Here we look for a crystal among 9 crystals of two elements with a minimum direct gap of 1.854 eV, within 0.200 eV, calculating the minimum direct gap with PBE in VASP candidate by candidate.

The formation energy of each candidate comes from earlier calculations and is collected in the following table.

| candidate | structure | formation energy (eV/atom) |
|---|---|---|
| RbF | CsCl type | -2.566 |
| RbI | CsCl type | -1.564 |
| RuP2 | Pnnm | -0.627 |
| Y2O3 | C2/m | -3.566 |
| WO3 | Cmcm | -2.167 |
| LuN | P4/nmm | -1.314 |
| Ga3Fe | P4_2/mnm | -0.238 |
| TeO2 | P2_12_12_1 | -1.029 |
| MgF2 | Pa-3 | -3.481 |

For crystals of two elements, earlier results point to a simple pattern: the formation energy and the minimum direct gap tend to move in opposite directions. A higher formation energy mostly means a smaller minimum direct gap, and the choice follows from that.

1. First up is TeO2, with a result of 3.122 eV.
2. To bring the value down, a crystal with a higher formation energy is needed. Ga3Fe, with a formation energy of -0.238 eV/atom, gives 0.662 eV.
3. A linear estimate from the last two results points to a formation energy of about -0.621 eV/atom. RuP2, at -0.627 eV/atom, is the nearest of those left, and its result is 0.949 eV.

Here the search comes to an end. Going by the rule that guided it and the results in hand, the crystal being sought would have a formation energy between -1.029 eV/atom and -0.627 eV/atom. None of the candidates still untried falls there. For reference, the closest result was 0.949 eV, obtained for RuP2.